The target is a density of 3.66 g/cm³, within 0.40 g/cm³. The candidates are 13 crystals of space group P-4m2. Each run uses PET-OMat-S in UPET 0.3.1 on one candidate.

The candidates and their known mean atomic mass are listed below.

```json
[
  {"candidate": "YCuS2", "mean atomic mass (u)": 54.14},
  {"candidate": "FeCoNi3Pt3", "mean atomic mass (u)": 109.51},
  {"candidate": "La2ZnNiSb4", "mean atomic mass (u)": 111.12},
  {"candidate": "In2AsN", "mean atomic mass (u)": 79.64},
  {"candidate": "InBN2", "mean atomic mass (u)": 38.41},
  {"candidate": "Al2GaInN4", "mean atomic mass (u)": 36.82},
  {"candidate": "FeCoN2", "mean atomic mass (u)": 35.70},
  {"candidate": "Si7Ge", "mean atomic mass (u)": 33.65},
  {"candidate": "Ni2SbBr", "mean atomic mass (u)": 79.76},
  {"candidate": "InBP2", "mean atomic mass (u)": 46.89},
  {"candidate": "InBAs2", "mean atomic mass (u)": 68.87},
  {"candidate": "Cu7Ag2Au3", "mean atomic mass (u)": 104.29},
  {"candidate": "Ni3Pt3Sb2", "mean atomic mass (u)": 125.60}
]
```

Among crystals of space group P-4m2, a higher mean atomic mass mostly goes with a higher density. The search uses this to pick candidates.

A first calculation for Ni2SbBr yields a density of 6.38 g/cm³. This result is too high. A crystal with a lower mean atomic mass is therefore next. This is YCuS2, with a mean atomic mass of 54.14 u. It gives 3.86 g/cm³. The result for YCuS2 is 3.86 g/cm³. This meets the target.